**Finding the pressure that gives MgHgTe2 (I-42d) its target band gap**

This memo tracks a search: for MgHgTe2 (I-42d), what pressure brings the band gap to 1.411 eV within 0.010 eV? Each run uses r2SCAN in the unnamed plane-wave code. We can run the calculations at 0, 1, 2 and 3 GPa and at no other settings.

First up is 0 GPa, giving 1.236 eV.

The starting run used an end-of-range setting, and the result undershot. Only one side is left to try, so 2 GPa comes next, with a result of 1.407 eV.

That is inside the tolerance, so the search stops here after two runs.